## Finding the share of Si replaced by Al at which PtSi (Pnma) attains a chosen lattice parameter c

The aim here is to find at which share of Si replaced by Al the lattice parameter c of PtSi (Pnma) comes to 5.930 Å, within 0.004 Å. I answer this with PBEsol calculations in VASP. Calculations can be carried out only at the following settings: 0, 6.25, 12.5 and 25 %.

The initial calculation at 0 % resulted in 5.913 Å. My first run, at an end of the range of settings, fell short of the target. With every remaining setting on one side of it, I continued with 12.5 % and obtained 5.954 Å. The last two runs, joined by a straight line, point to about 5.2 %. At 6.25 %, the closest available setting, I obtained 5.931 Å. The result agrees with the target within the tolerance, and the search was complete after three runs.